We want to find the biaxial strain in the (001) plane at which FeNiB2 (Amm2) has a maximum atomic spin moment of 1.216 μB, give or take 0.005 μB. To do so, we run calculations with PBE in VASP 6.6.1. The calculations can only be carried out at a fixed set of settings, namely -2.4, -1.2, 0, +1.2 and +2.4 %.

A first calculation at 0 % yields 1.195 μB. That is too low, and a single run does not show which way to move, so a second run is made at +2.4 %. It gives 1.240 μB. A straight line through the last two runs reaches the target at about +1.1 %. The nearest available setting is +1.2 %, which gives 1.219 μB. The target of 1.216 μB has now been reached closely enough, and the search finishes after three runs.